I want the minimum direct gap of MoO2 (single layer) to come to 1.85 eV, within 0.01 eV, and I search for the biaxial strain in its plane that achieves this with r2SCAN calculations in GPAW 26.7.0. Keep in mind that the calculations cover just 0, +1, +2 and +4 %. Values in between were not computed.

I start at 0 % and get 1.98 eV. Too high on the first run, at a setting that cannot be pushed further: so the remaining candidates all lie on one side. The next run uses +2 % and gives 1.85 eV. This is within the tolerance of the target, so I stop here after two runs.